So, for ZrHfCl8 (P-1): which biaxial strain in the (100) plane brings its band gap to 5.19 eV, to within 0.01 eV? We'll work it out with HSE06@PBE, using GPAW 26.7.0. For the structures, we started from ones relaxed with PBE+D3(BJ). We can only run it at -3.6, -2.4, -1.2 and 0 %, so those are the settings to pick from.

At 0 %, the result is 5.23 eV. Too high on the first try, and that was at the end of the range, so there is nothing further in that direction. We go to −1.2 %, which comes out at 5.18 eV. So we're within the tolerance, and that ends the search.